**Candidates for a target bulk modulus among crystals of space group Pm-3m**

The task is to find which of 10 crystals of space group Pm-3m has a bulk modulus of 108 GPa, within 4 GPa. Single-candidate runs with r2SCAN in VASP are used. For each candidate, the mean nearest-neighbour distance from earlier calculations is as follows.

| candidate | mean nearest-neighbour distance (Å) |
|---|---|
| CdSn3S4 | 2.86 |
| Ca3PbO | 2.63 |
| Sc3AlO | 2.37 |
| LaY3Se4 | 2.93 |
| Sc3GaO | 2.35 |
| Pt4SeS3 | 2.54 |
| Sc3MnS4 | 2.60 |
| Ta3NbC4 | 2.24 |
| SrMg3O4 | 2.28 |
| Sc3InO | 2.41 |

Earlier results for crystals of space group Pm-3m show that those with a larger mean nearest-neighbour distance mostly have a lower bulk modulus. This guides the choice of candidates.

The first candidate is LaY3Se4. Its bulk modulus comes out as 82 GPa.

The value is below the target. The next candidate, Ca3PbO, has a smaller mean nearest-neighbour distance (2.63 Å) and gives 58 GPa.

Contrary to the rule, Ca3PbO lies further from the target than the previous candidate, so the mean nearest-neighbour distance does not determine the result alone. Since the result falls short of the target, the search turns to Sc3InO, whose mean nearest-neighbour distance is smaller, at 2.41 Å. Its result is 106 GPa.

This is within the tolerance of the target, so this crystal is the one sought.